Here is how I looked for the strain along [0001] under uniaxial stress that brings the mean nearest-neighbour distance of Co4RuSi10 (R-3m) to 2.3026 Å, within 0.0010 Å. All runs used PET-OMat-S in UPET. For the setting itself, the options are limited to -3, -1.5, 0, +1.5 and +3 %.

First I tried 0 % and got 2.3190 Å. With the current value too high, and given that stretching a crystal usually moves its atoms apart, the sensible next step was -3 %. It produced 2.3019 Å. This lands close enough to the target of 2.3026 Å, and the search ended after two runs. Interpolating between the runs, exactly 2.3026 Å would be reached at about -2.88 %.